# Adjusting the pressure to reach a wanted mean nearest-neighbour distance in InCuAgSn (Pm)

We want the pressure at which InCuAgSn (Pm) has a mean nearest-neighbour distance of 2.707 Å. A deviation of up to 0.001 Å is acceptable. The calculations use PBE in the unnamed code. The calculations are limited to the settings 0, 0.5, 1 and 2 GPa.

A first calculation at 0 GPa yields 2.715 Å. The value so far is too high. We know that pressure usually brings the atoms closer together. This tells us which side to search. The next setting is 1 GPa, and it gives 2.707 Å. The result agrees with the target 2.707 Å within the tolerance. We stop after two runs.